Setting the volume per atom of RuO4 (C2/c) by variation of pressure

For RuO4 (C2/c), the pressure is sought at which the volume per atom equals 14.508 Å³ to within 0.100 Å³. The volume per atom is calculated with r2SCAN+D3(BJ) using VASP. The accessible settings are limited to 0, 2, 4, 6 and 8 GPa, and the answer is therefore confined to these values.

The initial run at 2 GPa returned 13.309 Å³. Since the value so far is too low and pressure lowers the volume per atom, the search continued with 0 GPa. This run gave 14.551 Å³. This result falls within the accepted tolerance around the target of 14.508 Å³. No further setting was tested.